## Which of the films that contain aluminium has the wanted electron affinity

Among 11 films that contain aluminium, which one has an electron affinity of 4.355 eV, within 0.080 eV? LDA calculations in CP2K are run for one candidate at a time. Geometries were not relaxed here. They were taken from a relaxation with PBE. Earlier calculations give the band gap of each candidate:

```
candidate,crystal structure,film,band gap (eV)
AlTlAsP(010),Pm,14.6 Å,0.6
Al3SbAsP(11-20),P3m1,8.2 Å,0.9
LaAlO3(100),I4/mcm,8.1 Å,3.6
AlP(11-20),wurtzite,7.8 Å,1.9
Al2O3(0001),R-3c,6.6 Å,4.9
Al2GaAs2N(100),Imm2,3.8 Å,2.1
Al3Ga2InSb6(100),C2,6.7 Å,0.4
YScAlN3(11-20),P3m1,9.6 Å,1.0
ScAlO3(11-20),R3c,10.2 Å,3.8
GaAlP2(11-20),P3m1,11.7 Å,1.4
Al2In3As2P3(11-20),R3m,8.3 Å,1.3
```

For films that contain aluminium, earlier results indicate that the electron affinity is mostly smaller where the band gap is larger. The search uses this to decide which candidate to try.

1. Starting with LaAlO3(100) gives an electron affinity of 2.815 eV.
2. This is too low. The next candidate is YScAlN3(11-20), whose band gap is smaller, at 1.0 eV. It gives 2.550 eV.
3. For YScAlN3(11-20), the value moved the wrong way. The band gap is not the only factor. The search goes on. Since the result is below the target, we pick a crystal with a smaller band gap, namely Al3Ga2InSb6(100) (0.4 eV). It gives 4.732 eV.
4. A linear estimate from the last two results gives a band gap of about 0.5 eV. The nearest candidate left is AlTlAsP(010) (0.6 eV). Result: 4.609 eV.
5. Above the target. A larger band gap is needed, so Al3SbAsP(11-20) comes next, with 0.9 eV. Its result is 4.350 eV.

This is the crystal searched for. The search ends.